The task is to determine the share of P replaced by Sb that brings the bulk modulus of Al5AsP4 (I-4) to 72 GPa, allowing a deviation of 2 GPa. Each run is a MACE-MPA-0 calculation in MACE 0.3.16. Consider only 25, 50, 75 and 100 %, since runs at any other setting are not possible here.

We begin at 100 % and obtain 55 GPa. At the outermost setting the value is too low. The remaining candidates all lie on one side, and the next is 50 %. This run gives 73 GPa.

The result is within the tolerance of the target value, so no further run is needed. The search took two runs. Interpolated between the runs, the setting for exactly 72 GPa is about 52.8 %.